The task is to find, among 11 crystals with the antifluorite structure, a crystal whose heat capacity at 300 K is 22.49 J/(K·mol of atoms) within 0.10 J/(K·mol of atoms). Each candidate is computed in turn with PET-OMAD-S in UPET.

For each candidate, the mean nearest-neighbour distance from earlier calculations is listed here.

| candidate | mean nearest-neighbour distance (Å) |
|---|---|
| Al2Au | 2.600 |
| Al2Pt | 2.553 |
| Rb2S | 3.323 |
| Al2Cu | 2.480 |
| K2O | 2.742 |
| Li2Te | 2.792 |
| Mg2Ge | 2.753 |
| Na2S | 2.818 |
| Ga2Pd | 2.555 |
| Ru2P | 2.373 |
| Mg2Sn | 2.918 |

Here we rely on earlier results for crystals with the antifluorite structure, in which a larger mean nearest-neighbour distance mostly goes together with a higher heat capacity at 300 K. We begin with Al2Pt and obtain 22.88 J/(K·mol of atoms). Too high, then. Next is Al2Cu, whose mean nearest-neighbour distance of 2.480 Å is smaller, and it yields 22.86 J/(K·mol of atoms). To bring the result down, the search picks a crystal with a smaller mean nearest-neighbour distance: Ru2P (2.373 Å). It gives 22.51 J/(K·mol of atoms). This is the crystal we were looking for, so the search ends.